To find which of 15 films that contain phosphorus came to a surface energy of 1.235 J/m², within 0.040 J/m², candidates were calculated singly in UPET 0.3.1 with PET-OMAD-S+D3(BJ). Earlier calculations had given the mean nearest-neighbour distance for each candidate, listed in the table below.

```
candidate         crystal structure   film  mean nearest-neighbour distance (Å)
Al3In2As4P(010)                Imm2  8.2 Å                               2.4507
Al2Ga3P5(11-20)                 R3m  3.9 Å                               2.2868
Al2SbP(11-20)                   R3m  6.2 Å                               2.4118
AlGaPN(11-20)                  P3m1  5.2 Å                               1.9780
AlInP2(100)                  Pmn2_1  6.0 Å                               2.3743
In2AsP(11-20)                   R3m  8.5 Å                               2.5496
BP(110)                 zinc blende  6.4 Å                               1.8971
Ga2InAs2P(11-20)               P3m1  8.1 Å                               2.4078
AlGa2P3(11-20)                 P3m1  5.8 Å                               2.3207
Mg3P2(111)                    Pn-3m  6.9 Å                               2.4983
Al2InP3(11-20)                 P3m1  5.9 Å                               2.3598
Ga5As3P2(100)                  Imm2  5.9 Å                               2.3626
Al2PN(11-20)                   P3m1  5.2 Å                               1.9637
GaBPN(11-20)                    R3m  6.4 Å                               1.6972
Ga5AsP4(11-20)                  R3m  7.8 Å                               2.3280
```

For films that contain phosphorus, earlier results indicated that the surface energy was mostly lower where the mean nearest-neighbour distance was larger. This rule guided the search.

Al3In2As4P(010) was calculated first. Its surface energy was 0.966 J/m².

The value lay below the target, so AlGa2P3(11-20), with a smaller mean nearest-neighbour distance (2.3207 Å), followed. It gave 1.255 J/m².

This was the crystal sought, and the search ended after two runs.